A crystal among indium vacancies with the target defect formation energy

The question was which of these 11 indium vacancies reaches a defect formation energy of 6.13 eV, give or take 0.06 eV. I worked through them one by one with PET-OMat-S+D3(BJ) in UPET 0.3.1. The table below lists the maximum shift of a host atom of each candidate, which I took from earlier calculations.

| candidate | crystal structure | defect | max. shift of a host atom (Å) |
|---|---|---|---|
| Ga3In3As5P | P3m1 | In vacancy (site 3 of 3), cell of 35 atoms | 0.519 |
| AlInSbAs | R3m | In vacancy, cell of 27 atoms | 0.422 |
| Ga3InS4 | P3m1 | In vacancy, cell of 31 atoms | 1.316 |
| AlGa2InAs4 | R3m | In vacancy, cell of 31 atoms | 0.471 |
| Al2In3SbAs4 | R3m | In vacancy (site 2 of 3), cell of 29 atoms | 0.460 |
| Y3ScIn2N6 | Pmmm | In vacancy, cell of 23 atoms | 0.252 |
| GaInSe2 | R3m | In vacancy, cell of 27 atoms | 0.757 |
| InTe | P6_3/mmc | In vacancy, cell of 31 atoms | 1.345 |
| InCuSn2P4 | I-4 | In vacancy, cell of 31 atoms | 0.360 |
| In2SeS | P3m1 | In vacancy (site 3 of 4), cell of 31 atoms | 1.231 |
| Al2GaInN4 | P-42m | In vacancy, cell of 31 atoms | 0.055 |

Earlier results for indium vacancies show that those with a larger maximum shift of a host atom mostly have a lower defect formation energy, so I used that to guide my choice. The first crystal I calculated was the In vacancy in AlGa2InAs4, which gave 2.52 eV. Too low. Next I took the In vacancy in Al2GaInN4, whose maximum shift of a host atom is smaller (0.055 Å), and got 6.11 eV. That makes this the crystal I was after, matching 6.13 eV closely enough.